Task: find the biaxial strain in the (10-10) plane at which the volume per atom of HfW2MoN4 (P-3m1) reaches 10.9 Å³, within 0.1 Å³. Each run calculates the volume per atom with r2SCAN in VASP. Only the settings -1.5, 0, +1.5 and +3 % are available for runs.

At 0 %, the first calculation gives 10.4 Å³.

It is known that stretching a crystal usually gives it more volume. As the value so far is too low, +3 % is chosen next and yields 10.9 Å³. That is close enough to 10.9 Å³, and no further runs are made.